The aim is to identify, among 14 crystals of three elements, one with a formation energy of -1.4519 eV/atom within 0.0500 eV/atom. The candidates are calculated one after the other with r2SCAN in VASP. The candidates are listed below together with their mean atomic mass, which is already known.

| candidate | structure | mean atomic mass (u) |
|---|---|---|
| Zn3Se2S | I-4m2 | 64.36 |
| Pd4SiGe | P-6m2 | 87.73 |
| BaSrS3 | I4_1md | 64.23 |
| Nb3Al3C5 | P6_3/mmc | 38.16 |
| MgHgSe2 | R3m | 95.71 |
| ZrHf3C4 | Pmmm | 84.34 |
| Ti2CN4 | P-3m1 | 23.40 |
| NiPdGe4 | R-3m | 75.94 |
| Al2CO | I-42d | 20.49 |
| Ag5SbS4 | Cmc2_1 | 78.94 |
| Pt2BiN3 | P2_1 | 106.86 |
| V6BiSb3 | R3m | 87.99 |
| MgCdSe2 | R3m | 73.66 |
| K2PtBr6 | Fm-3m | 83.63 |

The choice is guided by a trend seen in earlier results for crystals of three elements: among them, a higher mean atomic mass mostly goes with a higher formation energy.

1. As the first candidate, K2PtBr6 is taken. Its formation energy comes out as -1.2790 eV/atom.
2. To lower the result, a crystal with a lower mean atomic mass is required, and NiPdGe4, with 75.94 u, is selected. It gives -0.1207 eV/atom.
3. The result for NiPdGe4 moved away from the target, contrary to the rule of thumb, so the mean atomic mass evidently does not account for everything. The search is continued. A crystal with a lower mean atomic mass is needed because the last value is too high. The choice falls on Ti2CN4 (mean atomic mass 23.40 u), which gives -1.0694 eV/atom.
4. A crystal with a lower mean atomic mass is needed because the last value is too high. The choice falls on Al2CO (mean atomic mass 20.49 u), which gives -1.4699 eV/atom.

This crystal is therefore the one that was sought, and the search ends.